The task is to find, among 12 films that contain nickel, a crystal with a maximum atomic spin moment of 0.7 μB, within 0.1 μB. We calculate the maximum atomic spin moment for one candidate after another, with PBE in Quantum ESPRESSO. We take the crystal structures as relaxed earlier with PBEsol. From earlier calculations, the density of states near the Fermi level of each candidate is already known. The values are listed below.

| candidate | crystal structure | film | DOS within 0.2 eV of the Fermi level (states/eV per atom) |
|---|---|---|---|
| Ni3Au2(111) | – | 10 Å, Au at the surface | 1.20 |
| Fe3Ni2Pt3(111) | – | 8 Å, Pt at the surface | 0.80 |
| NiO(001) | rock salt | 6.1 Å | 0.81 |
| FeNiAs2(11-20) | – | 7 Å, Fe at the surface | 0.76 |
| Ni3Pd2(001) | – | 9 Å, Pd at the surface | 1.49 |
| Fe3Ni2Mo3(111) | – | 8 Å, Mo at the surface | 1.13 |
| Fe3Ni(111) | – | 8 Å, Fe at the surface | 1.15 |
| AlCoNi(11-20) | P3m1 | 6.5 Å | 1.07 |
| Fe2Ni3(100) | – | 7 Å, Fe at the surface | 1.03 |
| FeNi3Pt(100) | – | 7 Å, Pt at the surface | 1.10 |
| NiRh4(110) | – | 13 Å, Ni at the surface | 1.56 |
| NiPt2(0001) | – | 13 Å, Pt at the surface | 1.45 |

For films that contain nickel, earlier results suggest a simple trend: the density of states near the Fermi level and the maximum atomic spin moment tend to move in opposite directions, so a higher density of states near the Fermi level mostly means a smaller maximum atomic spin moment. We let this trend guide the search.

1. Our starting candidate is NiPt2(0001). Its maximum atomic spin moment turns out to be 1.0 μB.
2. This is too high, so we turn to a crystal with a higher density of states near the Fermi level: NiRh4(110), whose density of states near the Fermi level is 1.56 states/eV per atom. It gives 0.0 μB.
3. From a linear estimate based on the last two runs, the target should lie at a density of states near the Fermi level near 1.48 states/eV per atom. The closest candidate left is Ni3Pd2(001), with 1.49 states/eV per atom. Its result is 0.8 μB.

The result lies within the tolerance, which makes this the crystal sought. No further candidates need to be checked.